Which of 8 crystals of space group P2_1/m that contain oxygen has a minimum direct gap of 5.108 eV, within 0.090 eV? The minimum direct gap is calculated with mBJ in VASP 6.6.1, one candidate at a time. Before these calculations, the structures had been relaxed with PBEsol. Already known for all candidates is the mean atomic mass, listed here:

```
candidate,mean atomic mass (u)
LaAlO3,43
K2BiPCO7,37
Y2Si2O7,31
NaHO,13
LaLuO3,72
LaYO3,55
Mn2SO,39
RbSO2F,34
```

Earlier results for crystals of space group P2_1/m that contain oxygen show that a higher mean atomic mass mostly goes with a smaller minimum direct gap. This guides the choice among these candidates. NaHO is calculated first and gives 6.917 eV. Too high. Next comes Y2Si2O7, whose mean atomic mass is higher at 31 u. Its result is 7.292 eV. With Y2Si2O7, the value went the wrong way. The mean atomic mass alone does not decide the outcome. We go on. Since the result is too high, the next choice is LaYO3, with a higher mean atomic mass of 55 u. The calculation gives 5.007 eV. Too low. Next comes LaAlO3, whose mean atomic mass is lower at 43 u. Its result is 5.160 eV. This crystal meets the target. No further candidates are needed.